# Searching silicon vacancies in crystals that contain tin for a chosen defect formation energy

This search goes through 11 silicon vacancies in crystals that contain tin to find one with a defect formation energy of 3.08 eV, within 0.30 eV. Candidates are calculated one by one with PET-OMAD-S, using UPET 0.3.1. Earlier calculations give the outward shift of the neighbours of each candidate, as listed below.

```
candidate,crystal structure,defect,mean outward shift of neighbours (Å)
SiGe2Sn3,P3m1,"Si vacancy, cell of 23 atoms",-0.5
Si5GeSnC5,P3m1,"Si vacancy (site 2 of 5), cell of 35 atoms",0.5
Si2GeSn,P-4m2,"Si vacancy, +2% biaxial strain in the (001) plane, cell of 31 atoms",-0.3
Si10GeSn,Cm,"Si vacancy (site 8 of 10), cell of 35 atoms",-0.4
Si7Ge4Sn,Cm,"Si vacancy (site 6 of 7), cell of 23 atoms",-0.4
Si6GeSn,Pm,"Si vacancy (site 2 of 6), cell of 31 atoms",0.2
Si5Ge6Sn,Pmm2,"Si vacancy (site 1 of 3), cell of 23 atoms",-0.4
Si3SnC4,Cm,"Si vacancy (site 3 of 3), cell of 31 atoms",0.5
Si3Ge5Sn2,R3m,"Si vacancy (next to 4 Ge), cell of 29 atoms",-0.4
Si4GeSn5,R3m,"Si vacancy (next to 3 Ge and 1 Sn), cell of 29 atoms",-0.5
Si5GeSnC,Cm,"Si vacancy (site 4 of 5), cell of 31 atoms",-0.5
```

Earlier results for silicon vacancies in crystals that contain tin show that those with a larger outward shift of the neighbours mostly have a higher defect formation energy. This rule guides the choice of the next candidate.

1. We start with the Si vacancy in Si3SnC4, which gives 6.87 eV.
2. This is too high, so the next candidate should have a smaller outward shift of the neighbours. We take the Si vacancy in Si10GeSn, whose outward shift of the neighbours is −0.4 Å. It gives 3.10 eV.

The result lies within the tolerance around the target, which makes this crystal the answer to the search.